How we set the volume per atom of ZnCdTeSe (R3m) by changing the strain along [1-100] under uniaxial stress

We wanted to find the strain along [1-100] under uniaxial stress at which ZnCdTeSe (R3m) had a volume per atom of 28.712 Å³, give or take 0.008 Å³. For that we ran PET-MAD-S 1.6 in UPET. Only the settings 0, +0.5, +1 and +1.5 % are admissible for the calculations.

We opened with a run at 0 %. It returned 28.664 Å³.

Since stretching a crystal usually gives it more volume, and our value was too low, we went to +0.5 % next. It came out at 28.714 Å³.

That fell inside the tolerance, and we were done after two runs.